Picking one of the crystals that contain titanium by its formation energy

Which of 10 crystals that contain titanium has a formation energy of -1.676 eV/atom, within 0.040 eV/atom? We calculate the formation energy with PET-MAD-S 1.6 in UPET, one candidate at a time. From earlier calculations, each candidate has a known mean nearest-neighbour distance. The table collects them.

```
candidate,structure,mean nearest-neighbour distance (Å)
Ti2VGe6,C222,2.602
TiAgIrRu,P3m1,2.686
TiTaNbN3,C2/c,2.131
Ti2IrMoSi4,Pm,2.468
TiNbSi4,Amm2,2.497
TiTa5C6,Cmmm,2.201
TiInN2,P4/nmm,2.125
Ti4VCN4,Immm,2.100
TiZnBr6,R-3,2.534
Ti3SiB2,P6_3/mmc,2.297
```

Earlier results for crystals that contain titanium show that those with a larger mean nearest-neighbour distance mostly have a higher formation energy. We use this to guide the choice.

Our first calculation is for Ti2VGe6. It gives -0.298 eV/atom.

That is too high. So next we pick a crystal with a smaller mean nearest-neighbour distance: Ti4VCN4, at 2.100 Å. It gives -1.680 eV/atom.

This is the crystal we were looking for.